Goal: a shear modulus of 87 GPa, within 4 GPa, among 12 crystals of space group P2/m. Candidates are calculated singly with PET-OMat-S in UPET. Before the search, the formation energy of each candidate is known from previous calculations, as listed below.

```
candidate   formation energy (eV/atom)
NaNbCrS4                        −0.952
Co2NiAuSn4                      −0.117
Nb6CN5                          −0.868
HfTi2CrN4                       −1.422
Hf5TiN6                         −1.796
HfTiNbWN4                       −1.111
CoNiSe4                         −0.267
Nb7MoN8                         −0.821
TiTaAl4                         −0.344
Al5Co                           −0.122
Ge3SeS2                         −0.195
YScIn2N4                        −0.785
```

Earlier results for crystals of space group P2/m show that those with a higher formation energy mostly have a lower shear modulus. This guides the choice of the next candidate.

The calculation for HfTi2CrN4, the first candidate, gives 137 GPa.

Too high, so we move to a higher formation energy. For YScIn2N4, with −0.785 eV/atom, the result is 85 GPa.

This is the crystal sought. It was found after two runs.